We have 11 films with (11-20) faces and want one with an ionisation energy of 6.0 eV, give or take 0.1 eV. The ionisation energy is calculated with PBE, using SIESTA, for one crystal at a time. Before these calculations, the structures had been relaxed with LDA, which is not the method used for the values here.

Earlier calculations provide the band gap for all candidates, listed here.

```
candidate          crystal structure             film  band gap (eV)
ScInCdO4(11-20)                  R3m            3.4 Å           2.14
ScAlN2(11-20)                  P-6m2            3.5 Å           1.40
InAs(11-20)                 wurtzite            8.5 Å           1.34
Li3Sb(11-20)                P6_3/mmc           11.4 Å           0.65
ZnHgTeSe(11-20)                  R3m            6.4 Å           1.60
ZrHfNi2Sn2(11-20)                R3m            4.2 Å           0.35
AlIn4As2P3(11-20)                R3m            6.2 Å           0.53
Al3BAs4(11-20)                   R3m            7.7 Å           0.89
Zr2HfS6(11-20)                 P-3m1            7.0 Å           0.73
ZnCdSe2(11-20)                  P3m1            4.1 Å           2.83
Si3Ge(11-20)                    P3m1  9.6 Å, H-capped           1.35
```

Earlier results for films with (11-20) faces show that those with a larger band gap mostly have a higher ionisation energy. We use this to guide the choice. For AlIn4As2P3(11-20), our first candidate, the calculation gives 5.0 eV. Since we are below the target, we move to a larger band gap. The candidate is ZnHgTeSe(11-20) (1.60 eV), and it gives 5.1 eV. The result is below the target, so the next candidate should have a larger band gap. We take ScInCdO4(11-20), whose band gap is 2.14 eV, and get 5.7 eV. Too low. We therefore choose ZnCdSe2(11-20), with a larger band gap of 2.83 eV, and obtain 6.0 eV. So this crystal fits the target within the tolerance, and we stop here.